This entry records a search for the share of Pb replaced by Sn that brings the density of PbTe (rock salt) to 7.69 g/cm³, with a tolerance of 0.08 g/cm³. Each run uses r2SCAN+rVV10 in the unnamed code. Results can only be obtained for 0, 25, 50, 75 and 100 %.

A first run at 50 % yields 7.32 g/cm³. This lies below the target. To establish the direction, a second run is carried out at 100 %, which gives 6.45 g/cm³. On a linear estimate from the two latest runs, the target lies near 29 %. The nearest setting is 25 %, giving 7.73 g/cm³. The run at 25 % gives 7.73 g/cm³, which meets the target of 7.69 g/cm³. This took three runs in all.